# Screening crystals that contain tantalum for a target maximum zone-centre phonon frequency without LO shift

Which of 12 crystals that contain tantalum has a maximum zone-centre phonon frequency without LO shift of 389.74 cm⁻¹, to within 10.00 cm⁻¹? To answer this, candidates are calculated one after another with PET-MAD-S 1.6 in UPET.

Values of the mean nearest-neighbour distance from earlier calculations are listed below for all candidates.

```
candidate  structure  mean nearest-neighbour distance (Å)
HfTa2SnS4      P-6m2                               2.5189
TiTaNb2C4       P2/m                               2.2069
ZrTaSi2         Cmmm                               2.6175
TaPtMo2     P4_2/mmc                               2.5641
Ta3VS10          P-4                               2.2089
TaMoN2          Pnnm                               2.2054
HfTaZnPt        P4mm                               2.7926
TaAs          I4_1md                               2.6141
ZrTa3Si4          Pm                               2.4981
TaWMo4P6        Pmm2                               2.4619
TaNbAs2           Pc                               2.6170
HfTa2C3        P-3m1                               2.2469
```

For crystals that contain tantalum, earlier results indicate that the maximum zone-centre phonon frequency without LO shift is mostly lower where the mean nearest-neighbour distance is larger. This trend is used to choose the next candidate.

The first calculation, for ZrTa3Si4, gives 462.24 cm⁻¹.

The value is above the target. A larger mean nearest-neighbour distance is therefore sought, and TaAs (2.6141 Å) is calculated next, giving 250.76 cm⁻¹.

Drawing a straight line through the two most recent results, one expects the target at a mean nearest-neighbour distance of roughly 2.5379 Å. Among those left, HfTa2SnS4 (2.5189 Å) is nearest, and its result is 408.65 cm⁻¹.

A linear estimate from the two latest results gives a mean nearest-neighbour distance of approximately 2.5303 Å. Of the candidates not yet calculated, TaPtMo2 lies nearest at 2.5641 Å, and it yields 260.22 cm⁻¹.

On the basis of the results so far and the rule that guided the search, the wanted crystal should have a mean nearest-neighbour distance between 2.5189 Å and 2.5641 Å. None of the remaining untried candidates lies in that range, so the search ends here without a match. The closest result was that of HfTa2SnS4, with 408.65 cm⁻¹.